Adjusting the biaxial strain in the (001) plane to set the band gap of CoSbO3 (P4mm)

The search concerned CoSbO3 (P4mm): at which biaxial strain in the (001) plane would its band gap be 0.723 eV, within 0.003 eV? It was carried out with rev-vdW-DF2 in VASP. No settings other than -1.6, -0.8, 0, +0.8 and +1.6 % could be used for the runs.

A first run was made at -0.8 %. It gave 0.615 eV. The value was too low. Since one run alone did not indicate the direction, a second one followed at +0.8 %, giving 0.714 eV.

The previous step had fallen short of the target while going in the right direction, so +1.6 % was taken next. It gave 0.721 eV. Since the value was within the tolerance, the search concluded, having required three runs in all.